The aim is to find the pressure at which the volume per atom of ZrVN2 (R-3m) reaches 10.10 Å³, to within 0.01 Å³. Calculations with r2SCAN in VASP are used for this. The choice of setting is confined to 0, 2, 4, 6 and 8 GPa.

First run: 10.37 Å³ at 0 GPa. So far the value is too high. It is known that pressure lowers the volume per atom. Accordingly, 2 GPa is tried next and gives 10.30 Å³. A linear estimate from the last two runs puts the target near 7.7 GPa. The closest setting available, 8 GPa, gives 10.09 Å³. That meets the target of 10.10 Å³ within the tolerance, and the search stops after three runs.